**A prescribed minimum direct gap for GeSnSeS (single layer) and the biaxial strain in its plane required to reach it**

The biaxial strain in its plane at which the minimum direct gap of GeSnSeS (single layer) attains 1.304 eV, to within 0.008 eV, is to be determined. For this purpose, calculations are carried out with PW91 using PySCF 2.15.1. The crystal structures had been relaxed beforehand with LDA. The settings open to calculation are restricted to 0, +1, +2 and +4 %.

A first calculation is made at 0 %, giving 1.273 eV. A value that is too low was obtained in the first run, which used the end point of the range of settings. The remaining settings all lie on one side of it, and +2 % is taken next. It gives 1.339 eV.

A straight line through the last two runs reaches the target at about +0.9 %. The nearest available setting is +1 %, which gives 1.304 eV. The deviation from the target of 1.304 eV is within the tolerance, so the search stops here, after three runs in all.

A summary of every run described so far is provided below, with the runs listed in the order in which they were made.

<table>
<tr><th>strain (%)</th><th>minimum direct gap (eV)</th></tr>
<tr><td>0</td><td>1.273</td></tr>
<tr><td>2</td><td>1.339</td></tr>
<tr><td>1</td><td>1.304</td></tr>
</table>